Which of 8 crystals that contain copper has a band gap of 0.8 eV, to within 0.1 eV? The band gap is obtained candidate by candidate from revPBE calculations in VASP. All structures had been relaxed with PBE prior to the calculations reported here. The table below lists the candidates together with their known mean atomic mass.

| candidate | structure | mean atomic mass (u) |
|---|---|---|
| InCu7O4 | C2/m | 52 |
| Cu3Sn | Pmmn | 77 |
| Zn7Cu3 | C2 | 65 |
| Fe2CoCu | Pmmm | 59 |
| NiCu | R-3m | 61 |
| LaZr2CuO6 | P4/mmm | 48 |
| LaTi2CuO6 | P4/mmm | 39 |
| LaHf2CuO6 | P4/mmm | 66 |

Earlier results for crystals that contain copper show that those with a higher mean atomic mass mostly have a smaller band gap. This trend guides the choice of candidates.

The search begins with LaTi2CuO6, whose band gap comes out as 1.0 eV. As the result exceeds the target, the next candidate has a higher mean atomic mass. This is LaZr2CuO6, at 48 u, which gives 0.8 eV. This crystal thus meets the target of 0.8 eV within the tolerance and ends the search after two runs.